I am looking for the pressure at which the minimum direct gap of SiC (wurtzite) comes to 4.059 eV (within 0.007 eV), using PBE in Quantum ESPRESSO. For this question I am limited to the settings 0, 5, 10 and 15 GPa, and I cannot place runs between them.

I started at 5 GPa, which gives 3.996 eV. The result lies below the target. To find out which way to go, I added a run at 0 GPa, with a result of 3.954 eV. The last step went the wrong way. The next run, at 10 GPa on the opposite side, gives 4.035 eV. The linear estimate from the last two runs is about 13.0 GPa. At 15 GPa, the nearest setting I can use, the result is 4.072 eV. The results for 10 GPa and 15 GPa, two neighbouring settings, bracket the target of 4.059 eV, but both are outside the tolerance, so the search ends without a match. My closest result is 4.072 eV, for 15 GPa. A straight line between the two results meets the target at about 13.2 GPa.